Selecting a crystal from sheets that contain boron by its band gap

Which of 12 sheets that contain boron has a band gap of 0.9 eV, to within 0.2 eV? To answer this, the band gap is calculated candidate by candidate with rev-vdW-DF2, using VASP 6.6.1. Values of the mean nearest-neighbour distance from earlier calculations are available for all candidates and are listed below.

```
candidate                          form  mean nearest-neighbour distance (Å)
BN         turned 180°, B over a hollow                                1.449
AlB5N6                         2 layers                                1.489
BSb             turned 180°, Sb over Sb                                2.163
InB2N3                     single layer                                1.567
B2AsN                      single layer                                1.600
AlBCO                          5 layers                                1.712
B2TeC            turned 180°, B over Te                                1.800
BAs                        single layer                                1.956
B2SeC                      single layer                                1.745
BP                turned 180°, B over B                                1.853
B2O3                       single layer                                1.374
B3P2N                      single layer                                1.596
```

In earlier results for sheets that contain boron, those with a larger mean nearest-neighbour distance have mostly shown a smaller band gap, and the selection of candidates relies on this.

The calculation for AlBCO, the first candidate, yields 0.0 eV.

This is too low, so the next candidate should have a smaller mean nearest-neighbour distance. We choose B3P2N, whose mean nearest-neighbour distance is 1.596 Å, and obtain 0.9 eV.

This lies within the tolerance around the target of 0.9 eV, so this crystal is the one sought, found after two runs.